### Electron affinity among films that contain oxygen

The question addressed here is which of 10 films that contain oxygen has an electron affinity of 5.5 eV, within 0.2 eV. The electron affinity is calculated for one candidate at a time with PBE in Quantum ESPRESSO 7.5.

Earlier calculations provide the band gap of each candidate, as listed in the following table.

| candidate | crystal structure | film | band gap (eV) |
|---|---|---|---|
| SiGeO4(001) | P2_1 | 14.3 Å | 2.6 |
| HfTiO4(001) | P2/c | 10.2 Å | 2.2 |
| SnO2(100) | Pbcn | 7.2 Å | 1.3 |
| In2O3(10-11) | R-3c | 6.9 Å | 1.6 |
| ScAlO3(001) | Pnma | 7.5 Å | 3.6 |
| Sc2O3(10-11) | R-3c | 8.9 Å | 3.6 |
| Ga3InO6(100) | – | 12 Å, In at the surface | 2.1 |
| SiO2(0001) | P3_221 | 7.4 Å | 3.5 |
| SnSiO4(100) | P-42_1m | 9.1 Å | 1.8 |
| TeO3(100) | Pnma | 10.6 Å | 0.5 |

Earlier results for films that contain oxygen show that those with a larger band gap mostly have a smaller electron affinity, and this tendency guides the choice of candidates.

For Ga3InO6(100), the first candidate, the electron affinity is found to be 4.7 eV. Since the value falls short of the target, the search turns to a crystal with a smaller band gap, namely In2O3(10-11) (1.6 eV). The result is 6.2 eV. Joining the last two results by a straight line indicates a band gap of roughly 1.8 eV for the target. The nearest remaining candidate is SnSiO4(100) (1.8 eV), which gives 5.5 eV. With this value the search is complete, as this crystal meets the requirement.